We seek the share of Zn replaced by Mg at which Zn5CdO6 (Cm) has an effective electron mass of 0.15 mₑ. A deviation of 0.01 mₑ is accepted. The effective electron mass is calculated with PBEsol, using VASP 6.6.1. The choice of setting is limited. A run can be made at 0, 20, 60, 80 and 100 % only.

The search starts at 0 %, which gives 0.09 mₑ.

The value from the first run is too low. That run used the outermost setting, so nothing lies further in that direction. We therefore turn to 20 %, and obtain 0.15 mₑ.

This lies within the tolerance of the target, so the search ends.